In2SeS (P-3m1): solving for the biaxial strain in the (0001) plane that yields a given minimum direct gap

Goal of this workflow: a minimum direct gap of 0.502 eV (within 0.010 eV) for In2SeS (P-3m1), reached by adjusting the biaxial strain in the (0001) plane. Each run is a PBE+D3(BJ) calculation in GPAW 26.7.0. The set of settings that can be run is fixed to -0.5, 0, +0.5 and +1 %.

Running at 0 % first, we obtain 0.585 eV. We are above the target, but one run does not give us a slope. At +0.5 %, the next run gives 0.498 eV. This is within the tolerance of the target, so the search stops here. Interpolated between runs, the setting for exactly 0.502 eV comes to about +0.477 %.